We look among 9 crystals that contain indium for one whose effective electron mass is 0.87 mₑ, to within 0.03 mₑ. Each candidate is calculated separately with LDA in CP2K 2026.2. Structure relaxation was done separately, with HSE06. Earlier calculations give the minimum direct gap for each candidate, as follows.

```
candidate    structure  minimum direct gap (eV)
La2ScInO6         C2/m                      4.2
Ga2In3P5         I-4m2                      0.6
Na2InH4BrO4     P4/nmm                      3.2
La2ScInO6          R-3                      4.5
Na2InH4IO4      P4/nmm                      3.0
Ga4InP5            R3m                      0.8
Na2InH4ClO4     P4/nmm                      3.3
Na2InH4O4F      P4/nmm                      3.1
La2ScInO6       P2_1/c                      3.5
```

In earlier results for crystals that contain indium, minimum direct gap and effective electron mass mostly rise together: a larger minimum direct gap, a larger effective electron mass. That tells us where to look.

First candidate: Na2InH4ClO4. Its effective electron mass comes out at 0.45 mₑ. Too low, so we go to a larger minimum direct gap: La2ScInO6 (R-3) (4.5 eV), which gives 0.86 mₑ. This is the crystal that was sought, with a value matching 0.87 mₑ.